r2SCAN calculations in the unnamed plane-wave code, done one candidate at a time, are used to find which of 15 films that contain thorium has a density of states near the Fermi level within 0.03 states/eV per atom of 1.44 states/eV per atom. The following table collects the mean nearest-neighbour distance of the candidates, as obtained in earlier calculations.

```
candidate         crystal structure                     film  mean nearest-neighbour distance (Å)
Th2In3Pb3(111)                    –  11 Å, In at the surface                                 3.30
ThN(001)                  rock salt                   10.2 Å                                 2.40
ThB6(311)                     Pm-3m                    4.9 Å                                 1.81
ThAl2(11-20)                 P6/mmm                    8.8 Å                                 2.80
ThSb(001)                 rock salt                   18.9 Å                                 3.14
ThGe2(100)                     Cmmm                    8.0 Å                                 2.73
Th3Y(111)                Cu3Au type                    8.6 Å                                 3.49
ThNi(100)                      Pnma                    6.9 Å                                 2.69
ThBiSe(001)                  P4/nmm                    8.7 Å                                 3.17
ThNi2P2(100)                 P4/nmm                   10.2 Å                                 2.38
Th3LuSi2Ge2(010)                  –  12 Å, Lu at the surface                                 2.85
Th2Al(101)                   I4/mcm                   11.2 Å                                 3.06
ThCu2(11-20)                 P6/mmm                   10.8 Å                                 2.66
ThPt2Si2(100)                P4/nmm                    8.5 Å                                 2.54
Th4CuAg(101)                      –   9 Å, Ag at the surface                                 2.96
```

We can use a trend from earlier results for films that contain thorium: those with a larger mean nearest-neighbour distance mostly show a higher density of states near the Fermi level. We start with Th3LuSi2Ge2(010), which gives 0.71 states/eV per atom. The result lies below the target, so we pick Th3Y(111), whose mean nearest-neighbour distance of 3.49 Å is larger. Its result is 1.43 states/eV per atom. This crystal meets the target within the tolerance, and no further candidates need to be checked.